This search looks for the strain along [0001] under uniaxial stress at which the mean nearest-neighbour distance of MgZnSe2 (R-3m) equals 2.702 Å, to within 0.001 Å. All runs are done with PBE in VASP 6.6.1. The search is limited to the settings -3.6, -2.4, -1.2 and 0 %, since runs are possible there and nowhere else.

A first run at -3.6 % gives 2.694 Å. So far the result is too low. It is known that stretching a crystal usually moves its atoms apart. This points to -2.4 % as the next setting, which gives 2.698 Å.

Drawing a straight line through the last two results puts the target near -1.2 %. The next run is at -1.2 %, the nearest setting available, and gives 2.702 Å. This is within the tolerance. The search is complete.